The task is to find the share of Bi replaced by Sb at which the volume per atom of Bi3As5Te6 (Pm) reaches 29.6 Å³, within 0.1 Å³. This is determined by calculations with HSE06 in VASP. Permitted settings for the runs: 0, 33.3, 66.7 and 100 %.

The first run, at 33.3 %, gives 29.3 Å³. The value is too low, and the direction of change is not yet known, so a second run is made at 66.7 %, giving 28.9 Å³. A straight line through the last two points meets the target at about 8 %, so the next run is at 0 %, the nearest available setting. It gives 29.6 Å³. The result is within the tolerance, so no further runs are needed. Total: three runs.

For reference, the runs are tabulated below in the order in which they were carried out.

```
share replaced (%),volume per atom (Å³)
33.3,29.3
66.7,28.9
0,29.6
```